Here we search 11 crystals that contain hydrogen for one whose static permittivity comes to 6.71 within 0.20. Calculations with PBEsol in Quantum ESPRESSO are run for one candidate at a time. We begin with what earlier calculations tell us: the band gap of every candidate, shown in the table below.

| candidate | structure | band gap (eV) |
|---|---|---|
| LiH2N | I-4 | 3.25 |
| KPH2SO3 | Cm | 4.62 |
| NaBH4 | P4_2/nmc | 6.01 |
| BaH2 | Pnma | 2.55 |
| Cs2PtH6 | Fm-3m | 3.78 |
| Ba2OsH6 | Fm-3m | 1.88 |
| K4HF3 | Pm-3m | 4.11 |
| BaH2 | fluorite | 1.04 |
| K4H3F | Pm-3m | 3.25 |
| La2HSeSF | P3m1 | 1.71 |
| CsRb3H4 | Pm-3m | 2.25 |

Earlier results for crystals that contain hydrogen show that those with a larger band gap mostly have a lower static permittivity. We used this to guide our choice of candidates. The first candidate is BaH2 (fluorite), and its static permittivity comes out as 10.79. The result is above the target. Following the rule of thumb, we turn to a larger band gap and try BaH2 (Pnma) (2.55 eV), which gives 10.61. Since we are above the target, we look for a larger band gap. For K4HF3 it is 4.11 eV, and the result is 6.44. The last two results define a straight line, which meets the target at a band gap of about 4.01 eV. Of the remaining candidates, Cs2PtH6 with 3.78 eV is nearest to this, and it gives 5.83. Against the rule of thumb, Cs2PtH6 takes us further from the target. The band gap is clearly not the whole story, but the search goes on. We need to bring the value up, so the next crystal should have a smaller band gap. We pick LiH2N (3.25 eV) and get 6.61. So this is the crystal that was sought, and the search ends at this point.